For BaZrS3 (Pnma), we search for the biaxial strain in the (100) plane that brings the mean nearest-neighbour distance to 2.645 Å, accepting any result within 0.001 Å. All runs use PET-OMAD-S in UPET. Runs are available at 0, +1, +2 and +3 % and at no other settings.

A first calculation at 0 % returns 2.635 Å. The value obtained so far is too low. Since stretching a crystal usually moves its atoms apart, the next run uses +1 %, which gives 2.641 Å. The linear estimate from the last two runs is about +1.7 %. The nearest setting we can use is +2 %, and it gives 2.645 Å. That is within the tolerance, and the search stops here, after three runs in total.